The aim is to identify, among 9 crystals that contain indium, one with a maximum zone-centre phonon frequency without LO shift of 676.3 cm⁻¹ (within 30.0 cm⁻¹), calculating candidates one after another with PET-MAD-S 1.6 in UPET 0.3.1. Below, the candidates are listed together with their mean atomic mass, which is known beforehand.

```
candidate   structure  mean atomic mass (u)
AlGaIn4As6         Cm                 83.79
In2BSb2As        Imm2                 93.15
BeInN          P2_1/c                 45.95
In4BSb2P3         R3m                 80.65
ScGa2In3N6         Cm                 51.08
NaInW2O8          I-4                 52.79
In2AuBiSe2      I-4m2                132.26
Sc3In2N5         R-3m                 43.45
In2SbAs           R3m                106.58
```

Since, for crystals that contain indium, a higher mean atomic mass has mostly been found together with a lower maximum zone-centre phonon frequency without LO shift, this trend served as a guide for the choice.

First in line is In2AuBiSe2, yielding 197.0 cm⁻¹. Since the value is below the target, the next choice is AlGaIn4As6, whose mean atomic mass is lower at 83.79 u. The result is 338.1 cm⁻¹. Below target. Next is ScGa2In3N6, chosen for its lower mean atomic mass (51.08 u), with the result 657.7 cm⁻¹. The search thus ends with this crystal, which meets the target within the tolerance.